# Which pressure gives the wanted lattice parameter a for TlGe2AsN4 (I-4)

Question: at which pressure does the lattice parameter a of TlGe2AsN4 (I-4) come to 5.173 Å, within 0.002 Å? I answer it with PBEsol calculations in GPAW 26.7.0. The available settings are 0, 2, 4 and 8 GPa, and nothing in between.

At 0 GPa the result is 5.167 Å. Since the first run sat at an extreme setting and gave too low a value, only one direction is left to search. The next run used 4 GPa. It gave 5.212 Å. The target sits between the results at 0 GPa and 4 GPa. So I run 2 GPa. Result: 5.172 Å. This result is within the tolerance, so no further runs are needed.